Which of the films with (10-10) faces that contain silicon meets the work function target

The question is which of 10 films with (10-10) faces that contain silicon reaches a work function of 3.220 eV, within 0.060 eV. Candidates are calculated one after another using PBEsol in the unnamed code. Each candidate and its mean nearest-neighbour distance, computed earlier:

\begin{tabular}{lrrr}
\hline
candidate & crystal structure & film & mean nearest-neighbour distance (Å) \\
\hline
LiSc2Cu3Si3(10-10) & – & 11 Å, Li at the surface & 2.497 \\
Pd2Si(10-10) & P-62m & 22.4 Å & 2.433 \\
Sc2CdCu3Si3(10-10) & – & 11 Å, Cd at the surface & 2.520 \\
MgSc2Cu3Si3(10-10) & – & 11 Å, Mg at the surface & 2.525 \\
Pt2Si(10-10) & P-62m & 16.9 Å & 2.411 \\
MnAl2Si(10-10) & P6\_3/mmc & 3.4 Å & 2.227 \\
CoNiSi4(10-10) & R-3m & 6.5 Å & 2.270 \\
Ti2ReWSi2(10-10) & – & 8 Å, W at the surface & 2.487 \\
ScCuSi(10-10) & P-62m & 21.9 Å & 2.532 \\
Ti2ReMoSi2(10-10) & – & 8 Å, Mo at the surface & 2.479 \\
\hline
\end{tabular}

The choice follows earlier results for films with (10-10) faces that contain silicon: those with a larger mean nearest-neighbour distance mostly have a smaller work function. Ti2ReWSi2(10-10) is calculated first and gives 4.609 eV. That is too high, so the next candidate should have a larger mean nearest-neighbour distance: ScCuSi(10-10), with 2.532 Å, which gives 3.194 eV. The search ends here, with this crystal as the answer.